Finding the pressure that gives LaAuGe (P6_3mc) a target density

This workflow looks for the pressure that brings the density of LaAuGe (P6_3mc) to 10.022 g/cm³, with a tolerance of 0.010 g/cm³. The calculations use PBEsol in the unnamed code. Only the settings 0, 0.5, 1, 1.5 and 2 GPa can be computed.

The search starts at 0 GPa, where the result is 9.845 g/cm³. The next setting follows from the fact that pressure raises the density. Since the value so far is too low, the run is made at 1 GPa, and the result is 9.961 g/cm³.

A straight line through the last two runs reaches the target at about 1.53 GPa. The nearest available setting is 1.5 GPa, which gives 10.017 g/cm³. That is close enough to the target of 10.022 g/cm³, and the search stops after three runs.

Each run mentioned above is summarised in the table that follows, in the order it was made.

```json
[
  {"pressure (GPa)": 0, "density (g/cm³)": 9.845},
  {"pressure (GPa)": 1, "density (g/cm³)": 9.961},
  {"pressure (GPa)": 1.5, "density (g/cm³)": 10.017}
]
```